## Reaching a wanted volume per atom in Ti3GeO8 (R3m): a scan of the share of Ti replaced by Sn

The question here is which share of Ti replaced by Sn brings the volume per atom of Ti3GeO8 (R3m) to 25.38 Å³ within 0.20 Å³. It is answered with rigid-ion Morse calculations in LAMMPS. The choice is limited to 0, 33.3, 66.7 and 100 %, because runs were possible only at these settings.

The first run, at 100 %, gives 26.73 Å³. With the first run at the limit of the range and its value too high, only the settings on the far side were left to try. 33.3 % came next and gave 23.94 Å³. The last two runs give a linear estimate of about 68 %. The nearest setting to this is 66.7 %, where the result is 25.34 Å³. The difference from the target is within the tolerance, and the search was complete after three runs.

The table below lists all runs described above, in the order in which they were made.

| share replaced (%) | volume per atom (Å³) |
|---|---|
| 100 | 26.73 |
| 33.3 | 23.94 |
| 66.7 | 25.34 |